Using r2SCAN in VASP 6.6.1, we calculate the volume per atom of Si7Ge (R-3m) at several settings of the biaxial strain in the (0001) plane, looking for the one that gives 22.10 Å³ within 0.04 Å³. Runs are available at 0, +0.8, +1.6 and +2.4 % and at no other settings.

Our starting point is 0 %, which gives 21.56 Å³. It helps to recall that stretching a crystal usually gives it more volume. With the value too low, this points us toward +0.8 %, which gives 21.83 Å³.

A linear estimate from the last two runs points to about +1.60 %. The nearest setting available is +1.6 %, and there the result is 22.11 Å³. We are now close enough to the target of 22.10 Å³, and the search is complete after three runs.